The goal is a band gap of 5.90 eV for ZrO2 (I4_1/amd), within 0.01 eV. We change the strain along [001] under uniaxial stress and calculate the band gap with G0W0@PBEsol, using VASP. We did not relax the structures with the same method. The relaxation was done before, with PBEsol. The available settings are -1.5, 0, +1.5 and +3 %. No other values can be used.

The search starts at 0 %, with a result of 5.74 eV. Too low. With only one run, the direction is unknown. So we try −1.5 % next and get 5.66 eV. A straight line through the last two runs reaches the target at about +3.0 %. The nearest available setting is +3 %. It gives 5.91 eV. The result is within the tolerance. The search is done.